# Pressure and the lattice parameter a of Ti3VW2N6 (Amm2)

At which pressure does the lattice parameter a of Ti3VW2N6 (Amm2) come to 5.3198 Å, within 0.0020 Å? I used PBE calculations in VASP 6.6.1 to find out. My runs can be set up at 0, 2, 4 and 6 GPa and nowhere else.

At 0 GPa, the first run gives 5.3528 Å.

So far the value is too high. Since pressure usually shortens the lattice parameters, I moved to 4 GPa, which gives 5.3303 Å.

A straight line through the last two runs reaches the target at about 5.9 GPa. The nearest setting available is 6 GPa, which gives 5.3197 Å.

With this result the search is finished, after three runs in total.